Which biaxial strain in the (0001) plane gives Ba2HN (R-3m) the right mean nearest-neighbour distance

We want to find the biaxial strain in the (0001) plane at which Ba2HN (R-3m) has a mean nearest-neighbour distance of 2.7825 Å, give or take 0.0010 Å. To get there, we run PBEsol in VASP. We can only run it at -1, -0.5, 0, +0.5 and +1 %, so those are the settings to pick from.

Our first run is at -1 %, and it comes out at 2.7761 Å. We know that stretching a crystal usually moves its atoms apart. With the current value too low, the sensible next step is -0.5 %, and that gives 2.7822 Å. We can stop here. At -0.5 % the value is 2.7822 Å, which meets the target of 2.7825 Å, after two runs.